Matching a desired shear modulus across crystals of three elements

We sought which of 10 crystals of three elements has a shear modulus of 35 GPa, within 3 GPa, calculating the shear modulus one candidate at a time with CHGNet 0.3.0 in the chgnet package.

For each candidate, the table below gives the mean nearest-neighbour distance obtained in earlier calculations.

```
candidate                   mean nearest-neighbour distance (Å)
W3MoO12 (Im-3m)                                           1.928
BaCd2As2 (P-3m1)                                          2.908
CsGeCl3 (cubic perovskite)                                2.899
Ba2TiO4 (I4/mmm)                                          2.239
HfGeO4 (Pmn2_1)                                           1.967
BaRuO3 (cubic perovskite)                                 2.198
Rb2SnF6 (P-3m1)                                           2.225
Sr3TeO6 (R-3)                                             2.125
TaV3O10 (P1)                                              1.771
BaZrO3 (cubic perovskite)                                 2.304
```

The choice among the candidates is guided by earlier results for crystals of three elements, in which a larger mean nearest-neighbour distance mostly came with a lower shear modulus. A first calculation for Rb2SnF6 gives 8 GPa. As the result is too low, W3MoO12 was taken next because of its smaller mean nearest-neighbour distance, 1.928 Å, and it gives 93 GPa. On a linear estimate, the target should be met at a mean nearest-neighbour distance near 2.131 Å. Sr3TeO6, with a mean nearest-neighbour distance of 2.125 Å, is the nearest of the remaining crystals and gives 37 GPa. The search therefore ends with this crystal, which is the one that was sought.